We want the strain along [100] under uniaxial stress at which MoO3 (Cmcm) has a density of 4.86 g/cm³, with a tolerance of 0.01 g/cm³. Each run is an r2SCAN+rVV10 calculation in VASP 6.6.1. Runs can be done at -2, -1, 0, +1 and +2 %, and at no other setting.

The first setting tried is 0 %, which gives 4.89 g/cm³. The next run uses +1 % and gives 4.86 g/cm³. This choice follows from two facts: the value so far is too high, and stretching a crystal usually lowers its density. The result meets the target of 4.86 g/cm³ within the tolerance. The search stops here.